## The volume per atom of crystals that contain indium: a targeted search

Calculations with PBE+D3(BJ) in VASP are used to identify which of 12 crystals that contain indium has a volume per atom of 11.66 Å³, within 0.70 Å³. The candidates are treated one at a time. The known mean atomic masses of the candidates are listed in the table below.

\begin{tabular}{lrr}
\hline
candidate & structure & mean atomic mass (u) \\
\hline
LiInBiSb7Te14 & Pm & 124 \\
Ga3InN4 & P3m1 & 48 \\
In2Te3 & R-3m & 122 \\
InN & P-6m2 & 64 \\
In4PbTe7 & P-3m1 & 130 \\
InSbTe3 & C2/m & 124 \\
In2Sb2Te5Se & Pm & 119 \\
GaIn5Bi5Sb & Pmm2 & 151 \\
LiInP2O6 & C2 & 28 \\
In8Te2Se5S & Pm & 100 \\
In2PI & P3m1 & 97 \\
InB3As2N6 & P3m1 & 32 \\
\hline
\end{tabular}

The choice is guided by earlier results for crystals that contain indium, in which those with a higher mean atomic mass mostly also have a larger volume per atom. The search begins with In2Te3, which gives 29.98 Å³. As the value exceeds the target, the next candidate is chosen with a lower mean atomic mass. This is LiInP2O6 (28 u), which yields 11.89 Å³. Having reached the target after two runs, the search ends with this crystal.